## Locating a target value of surface energy among films that contain copper

The aim of this search is to identify, among 16 films that contain copper, one whose surface energy equals 0.483 J/m² to within 0.060 J/m². Each candidate was calculated individually with VASP at the PBEsol level. Each candidate's mean nearest-neighbour distance is already known from earlier calculations, and the values are tabulated as follows.

<table>
<tr><th>candidate</th><th>crystal structure</th><th>film</th><th>mean nearest-neighbour distance (Å)</th></tr>
<tr><td>TlCu2Se2(101)</td><td>I4/mmm</td><td>11.0 Å</td><td>2.545</td></tr>
<tr><td>CrCuS2(11-20)</td><td>R3m</td><td>3.5 Å</td><td>2.218</td></tr>
<tr><td>Zr4CuAg(100)</td><td>C2/m</td><td>22.7 Å</td><td>2.850</td></tr>
<tr><td>AlCu(110)</td><td>P4/mmm</td><td>5.9 Å</td><td>2.559</td></tr>
<tr><td>Al3Cu2(101)</td><td>I4/mmm</td><td>8.2 Å</td><td>2.518</td></tr>
<tr><td>TiAlCoCu(110)</td><td>P4mm</td><td>9.9 Å</td><td>2.437</td></tr>
<tr><td>Cu2Pt(001)</td><td>I4/mmm</td><td>19.6 Å</td><td>2.526</td></tr>
<tr><td>GaCuSeS(010)</td><td>Cc</td><td>11.5 Å</td><td>2.279</td></tr>
<tr><td>Hf2Al3Cu(010)</td><td>Cm</td><td>6.4 Å</td><td>2.605</td></tr>
<tr><td>LiInCuAu(110)</td><td>F-43m</td><td>6.6 Å</td><td>2.632</td></tr>
<tr><td>AlCu4(10-11)</td><td>R-3m</td><td>4.5 Å</td><td>2.426</td></tr>
<tr><td>InCuSe2(11-20)</td><td>R3m</td><td>6.1 Å</td><td>2.413</td></tr>
<tr><td>CuAu3Sn4(100)</td><td>C2/m</td><td>10.8 Å</td><td>2.640</td></tr>
<tr><td>GaCuS2(110)</td><td>I-42d</td><td>3.8 Å</td><td>2.211</td></tr>
<tr><td>AlCuSe2(110)</td><td>I-42d</td><td>3.9 Å</td><td>2.342</td></tr>
<tr><td>ScCuS2(11-20)</td><td>P3m1</td><td>7.4 Å</td><td>2.282</td></tr>
</table>

Earlier results for films that contain copper show that those with a larger mean nearest-neighbour distance mostly have a higher surface energy, and this trend was used to guide the choice of candidates.

1. The calculation for Cu2Pt(001), the first candidate, gives 1.868 J/m².
2. As the result exceeds the target, we turned to GaCuS2(110), whose mean nearest-neighbour distance is smaller (2.211 Å). The calculated value is 0.439 J/m².

This crystal meets the requirement, and no further candidates were examined.